I ask at which biaxial strain in the (001) plane the volume per atom of TaW4Si9Ge (I4mm) reaches 13.94 Å³, within 0.02 Å³, and answer it with PBE calculations in VASP. Calculations can be done at -1, -0.5, 0, +0.5 and +1 % and at no other settings.

The run at +0.5 % comes first and gives 14.17 Å³. Because stretching a crystal usually gives it more volume, a value that is too high tells me which side to search. I choose 0 % and obtain 14.05 Å³. A linear estimate from the last two runs puts the target near -0.46 %. I run at -0.5 %, the closest available setting, and get 13.94 Å³. With this value inside the tolerance, the search is complete after three runs.

I list all runs described above in the order in which I made them.

| strain (%) | volume per atom (Å³) |
|---|---|
| 0.5 | 14.17 |
| 0 | 14.05 |
| -0.5 | 13.94 |